Among 11 crystals that contain magnesium, the aim is to find one whose minimum direct gap is 3.67 eV, within 0.09 eV. Each candidate is calculated in turn with rSCAN using GPAW. The calculations start from structures that had already been relaxed with r2SCAN. The mean atomic mass of each candidate is already known and is listed below:

\begin{tabular}{lrr}
\hline
candidate & structure & mean atomic mass (u) \\
\hline
Mg3Sb2 & Pn-3m & 63.3 \\
Mg2ZnCdS4 & Cm & 44.3 \\
RbMgSb & P4/nmm & 77.2 \\
MgCu2GeSe4 & I-42m & 67.5 \\
MgIn4CdSe8 & F-43m & 87.7 \\
CsMgSb & P4/nmm & 93.0 \\
Mg2ZnCdTe4 & Cm & 92.1 \\
MgZnO2 & R-3m & 30.4 \\
Mg3Zn3Se5S & Cm & 58.0 \\
KMgSb & P4/nmm & 61.7 \\
Mg2TeSe & I-42d & 63.8 \\
\hline
\end{tabular}

The choice is guided by a trend seen in earlier results for crystals that contain magnesium: those with a higher mean atomic mass mostly show a smaller minimum direct gap.

The search starts with MgIn4CdSe8, whose minimum direct gap comes out as 1.07 eV.

Too low, so MgZnO2 is tried next, with a lower mean atomic mass of 30.4 u. Its result is 3.73 eV.

Since the value is within the tolerance, this crystal is the answer, and no further crystals need to be checked.